At which biaxial strain in the (001) plane does the volume per atom of Nb (bcc) reach 17.331 Å³, within 0.020 Å³? This question is answered by calculations with PBEsol in Quantum ESPRESSO. Calculations can be carried out only at the following settings: -1.5, -0.75, 0, +0.75 and +1.5 %.

At 0 %, the calculation yields 17.450 Å³. The value obtained so far is too high. Since stretching a crystal usually gives it more volume, the next run uses −1.5 %, which gives 17.198 Å³. The last two runs suggest, by a linear estimate, a setting of about −0.71 %. The closest one available is −0.75 %, and it yields 17.324 Å³. The target of 17.331 Å³ is reached at −0.75 %, with 17.324 Å³, after three runs in total.